The aim is to find the share of Ge replaced by Sn at which La2Zn6Ge3 (P-62m) has a formation energy of -0.3784 eV/atom, within 0.0040 eV/atom. Each run is a PET-OMat-S calculation in UPET 0.3.1. Runs are possible at 0, 33.3, 66.7 and 100 % only.

At 33.3 %, the result is -0.4189 eV/atom.
Too low. To find the direction, a second run follows at 0 %, giving -0.4527 eV/atom.
A linear estimate from the last two runs puts the target near 73 %. The next run is at 66.7 %, the closest setting available, and gives -0.3951 eV/atom.
The last two results, joined by a straight line, reach the target at about 86 %. At 100 %, the nearest available setting, the result is -0.3767 eV/atom.
This is within the tolerance, and the search ends after four runs.

The runs are summarized below in the order in which they were performed.

```
share replaced (%)  formation energy (eV/atom)
33.3                                   -0.4189
0                                      -0.4527
66.7                                   -0.3951
100                                    -0.3767
```